**Which of the crystals of the Cu3Au type has the wanted Young's modulus**

This search covers 11 crystals of the Cu3Au type. The target is a Young's modulus of 166.53 GPa, within 7.00 GPa, and each candidate gets its own PBE run in VASP 6.6.1.

Earlier calculations provide the following values of mean nearest-neighbour distance for the candidates.

| candidate | mean nearest-neighbour distance (Å) |
|---|---|
| ZrZn3 | 2.88 |
| InAg3 | 2.99 |
| AlCu3 | 2.61 |
| Ag3Sn | 3.02 |
| Co3Au | 2.62 |
| AlNi3 | 2.52 |
| NiIr3 | 2.69 |
| Ni3Pd | 2.58 |
| Pt3Sn | 2.87 |
| Pt3Pb | 2.92 |
| ZnAg3 | 2.89 |

Earlier results for crystals of the Cu3Au type show that a larger mean nearest-neighbour distance mostly goes with a lower Young's modulus. This guides the choice. We start with AlNi3, which gives 221.85 GPa. Above target. Co3Au has a larger mean nearest-neighbour distance, 2.62 Å, and gives 233.94 GPa. Co3Au does not follow the rule of thumb and lands further off. The mean nearest-neighbour distance is not the whole story. We go on. Since the result is too high, the next candidate has a larger mean nearest-neighbour distance: Pt3Sn, at 2.87 Å, giving 163.60 GPa. The result meets the target of 166.53 GPa, so this is our crystal.